For TiSiC2 (P3m1), we look for the biaxial strain in the (0001) plane that gives a minimum direct gap of 0.966 eV, accepting a deviation of 0.030 eV. The runs are done with GPAW 26.7.0 at the RPBE level. Keep in mind that calculations are possible at -2.4, -1.2, 0, +1.2 and +2.4 % and at no other settings.

The starting point is 0 %, with a result of 1.118 eV.

Too high. To learn the direction, we make a second run at -2.4 %, which yields 0.881 eV.

A straight line through the last two runs reaches the target at about -1.5 %. The nearest available setting is -1.2 %, which gives 1.053 eV.

Result of the search: no setting found. Neighbouring settings -2.4 % and -1.2 % give values on either side of the target of 0.966 eV, and both are outside the tolerance. Closest setting: -2.4 %, at 0.881 eV. Linear estimate for the target: about -1.8 %.